The question here is which of 14 indium-doped crystals has a substitution energy of 7.941 eV, within 0.300 eV. The substitution energy is calculated for one candidate at a time with PBEsol in Quantum ESPRESSO.

For each candidate, the distance to the site's neighbours is already known from earlier calculations and is given in the following table.

| candidate | crystal structure | defect | mean distance to neighbours (Å) |
|---|---|---|---|
| LaZn | CsCl type | In-doped, cell of 32 atoms | 3.30 |
| ZnCd2Te3 | P3m1 | In-doped, cell of 24 atoms | 2.92 |
| TiSnS4 | I-4 | In-doped, cell of 30 atoms | 2.46 |
| Ti3Al | P6_3/mmc | In-doped, cell of 24 atoms | 2.88 |
| Y2Si2O7 | P2_1/m | In-doped, cell of 44 atoms | 2.02 |
| HfSi2SnO8 | I-4m2 | In-doped, cell of 36 atoms | 1.96 |
| Ba2HfPbO6 | P4/mmm | In-doped, cell of 40 atoms | 2.14 |
| Sc2GaN3 | P-3m1 | In-doped, cell of 24 atoms | 2.27 |
| K2Hg2BiSb | P-6m2 | In-doped, cell of 24 atoms | 2.84 |
| HfSnO4 | Cmmm | In-doped, −0.8% biaxial strain in the (010) plane, cell of 24 atoms | 2.13 |
| CdGeP2 | R3m | In-doped, cell of 28 atoms | 2.59 |
| AlGeP | P3m1 | In-doped, cell of 24 atoms | 2.57 |
| SrAlSi | P-6m2 | In-doped, cell of 24 atoms | 2.55 |
| WO3 | P4/ncc | In-doped, cell of 32 atoms | 2.06 |

Within indium-doped crystals, earlier results show that the substitution energy is mostly lower where the distance to the site's neighbours is larger. This tendency guides the selection.

1. With In-doped WO3 as the first candidate, the result is 9.204 eV.
2. The result is too high, so the next candidate should have a larger distance to the site's neighbours: In-doped Ba2HfPbO6, at 2.14 Å, which gives −0.430 eV.
3. Next comes In-doped HfSnO4, chosen for its smaller distance to the site's neighbours of 2.13 Å because the last result was too low, and it yields 7.997 eV.

The tolerance is satisfied, which identifies this crystal as the one the search was looking for.